### Matching a required ionisation energy across sheets that contain tellurium

To determine which of 9 sheets that contain tellurium has an ionisation energy of 3.85 eV (tolerance 0.04 eV), successive PBE+D3(BJ) calculations were performed in CP2K 2026.2, one candidate at a time.

Values of band gap for each candidate, taken from earlier calculations, are listed below.

```
candidate,form,band gap (eV)
In8Te2Se5S,single layer,1.5
Sb2Te3,3 layers,0.3
GaInTeSe,single layer,1.3
In2TeS,single layer,1.6
Ga3TeSe2,2 layers,1.2
Bi2Te2Se,2 layers,0.5
BiSb7Te12,2 layers,0.4
Bi4Sb2Te9,single layer,0.8
Bi2Te2S,2 layers,0.6
```

Among sheets that contain tellurium, earlier results show that a larger band gap generally goes with a higher ionisation energy. This trend guided the choice of candidates. The search started with Ga3TeSe2, yielding 5.15 eV. Since the value was too high, BiSb7Te12 was calculated next, its band gap of 0.4 eV being smaller. The result was 3.82 eV. This crystal thus satisfies the target of 3.85 eV and concludes the search.